For 12 crystals of four elements, r2SCAN calculations in VASP 6.6.1 determine the volume per atom one crystal at a time until one matches 25.84 Å³ within 0.80 Å³.

Below, we list the mean atomic mass that is already known for each candidate.

| candidate | structure | mean atomic mass (u) |
|---|---|---|
| Al5SbAs5P | Cm | 55 |
| Sc3GaIn4N8 | P3m1 | 48 |
| Li3GaPbTe4 | P-43m | 90 |
| Mg3ZnSeS3 | Cm | 39 |
| Sn4TeSe2S5 | Cm | 77 |
| AlGaIn3Sb5 | R3m | 105 |
| HfTi5C2N2 | C2 | 47 |
| Sr2PdWO6 | Fm-3m | 56 |
| KCSN | Pbcm | 24 |
| ZrSiGeO6 | P2 | 32 |
| AlGa7Sb4As4 | Pm | 81 |
| Mg4HfSnO8 | P2/m | 37 |

For crystals of four elements, earlier results link a higher mean atomic mass to a larger volume per atom in most cases, and the choice of the next candidate follows this trend. First, we calculate Sc3GaIn4N8 and obtain 14.67 Å³. The result falls short of the target. We pick Li3GaPbTe4, with a higher mean atomic mass of 90 u, and obtain 31.06 Å³. A linear estimate from the last two results places the target near a mean atomic mass of 77 u. The closest remaining candidate is Sn4TeSe2S5, at 77 u, which yields 25.96 Å³. With this result inside the tolerance, the search is complete.